Among 12 crystals of space group P-4m2 that contain nitrogen, the task is to identify a crystal whose minimum optical phonon frequency equals 213.2 cm⁻¹ within 6.0 cm⁻¹. Each candidate in turn is calculated with MACE-MPA-0 in MACE. Earlier calculations give the volume per atom for each candidate, as shown in the following table.

```
candidate   volume per atom (Å³)
Y2AlInN4                    15.0
RbAlCuN2                    16.9
In2PN                       20.5
In3AgSe2N2                  21.6
V3Mn3Ga2N2                  12.0
Al2PN                       14.8
Pt2NCl                      16.0
RbScCuN2                    19.3
Al3BP2N2                    13.1
Ga2PN                       16.1
RbScNiN2                    18.9
TiAlN2                      11.3
```

Earlier results for crystals of space group P-4m2 that contain nitrogen indicate that a larger volume per atom mostly goes together with a lower minimum optical phonon frequency. The choice of candidates was based on this. The search begins with Y2AlInN4, for which the calculation gives 95.8 cm⁻¹. This is too low, so a crystal with a smaller volume per atom is tried next: V3Mn3Ga2N2, whose volume per atom is 12.0 Å³. It gives 101.9 cm⁻¹. The value falls short of the target, and the search therefore moves to a smaller volume per atom. For TiAlN2, with a volume per atom of 11.3 Å³, the result is 213.6 cm⁻¹. With this result the search is complete: this crystal is the one that was looked for, and it took three runs to find it.